To establish the biaxial strain in the (0001) plane that gives SrMgSe2 (R-3m) an in-plane stress of −0.751 GPa (tolerance 0.100 GPa), a series of PBEsol calculations was performed with GPAW. Runs are available at -1.5, -0.75, +0.75 and +1.5 % and at no other settings.

An initial calculation at +0.75 % returned 0.718 GPa.
It is known that more stretching needs more tensile stress. With the current value too high, the search moved to −0.75 %, where the result was −0.757 GPa.
With this value inside the tolerance, the search was concluded.